### Finding the biaxial strain in the (001) plane that gives VCuSeS (Pmm2) the wanted mean nearest-neighbour distance

The aim of this search is the biaxial strain in the (001) plane that brings the mean nearest-neighbour distance of VCuSeS (Pmm2) to 2.3242 Å within 0.0005 Å. All runs use PET-OMat-S in UPET. Runs are possible only at -1, -0.5, 0, +0.5 and +1 %, so the answer has to come from these settings.

I started at -1 %, which gives 2.3222 Å.

The value so far was too low. Since stretching a crystal usually moves its atoms apart, I moved to -0.5 %, on the side this points to, and obtained 2.3244 Å.

Since this is within the tolerance, no further runs were needed.